Aim: among 12 crystals of three elements, find one with an effective hole mass of 1.0 mₑ, within 0.1 mₑ. Candidates are calculated one by one with PBE+D3(BJ) in VASP. Earlier calculations give the minimum direct gap of each candidate, as listed below.

```
candidate  structure  minimum direct gap (eV)
CaMgCl4         P2/m                      5.0
AlBP2          P-4m2                      0.7
MgZnO2         P-4m2                      2.0
Ga3Se3N        P-62m                      1.5
MgIn2Se4        R-3m                      0.4
Pb2I3Br         P3m1                      2.2
In4Se3S           Pm                      0.4
MgSnS2          I4mm                      1.3
Hf4SeS7           Pm                      0.8
SiSn3S8        P-3m1                      1.4
Mo2SeS3         P2/m                      1.3
Ga3TeSe2          Cm                      0.6
```

Among crystals of three elements, a larger minimum direct gap has mostly gone with a larger effective hole mass in earlier results. The search uses this as a guide, within crystals of three elements.

In4Se3S is calculated first and gives 0.1 mₑ. That is too low, so next comes a crystal with a larger minimum direct gap: Pb2I3Br, at 2.2 eV. It gives 1.1 mₑ. The crystal matches the target of 1.0 mₑ, so no further crystals need checking.